We have 13 crystals that contain gold and want the one whose maximum zone-centre phonon frequency without LO shift is 154.51 cm⁻¹, within 7.00 cm⁻¹. Each candidate gets its own rev-vdW-DF2 calculation in CP2K, one after another.

Each candidate's mean nearest-neighbour distance is already known from earlier calculations, and the table below lists them:

```
candidate	mean nearest-neighbour distance (Å)
Ga3AuAs2Se2 (P-4m2)	2.506
InAuTe2 (I-42d)	2.795
Zn2AlAuTe4 (I-42m)	2.676
GaAu2 (I4/mmm)	2.808
AlAuTe2 (I-42d)	2.689
Au2ICl (P4mm)	2.846
GaAuTe2 (I-42d)	2.713
Au2Ge2Te5 (P-3m1)	2.931
AlAu2 (I4/mmm)	2.746
GaAuS2 (I-42d)	2.372
AuSn (NiAs type)	2.871
CuAu (P4/mmm)	2.727
AuCSN (R3m)	1.524
```

Earlier results for crystals that contain gold show that a larger mean nearest-neighbour distance mostly goes with a lower maximum zone-centre phonon frequency without LO shift, and we use that to pick the next candidate. The first calculation is for AuCSN, and the result is 2115.26 cm⁻¹. The value lies above the target. A crystal with a larger mean nearest-neighbour distance should help, so AuSn (2.871 Å) is next, giving 152.76 cm⁻¹. With that result, close to 154.51 cm⁻¹, this crystal is the one the search was looking for.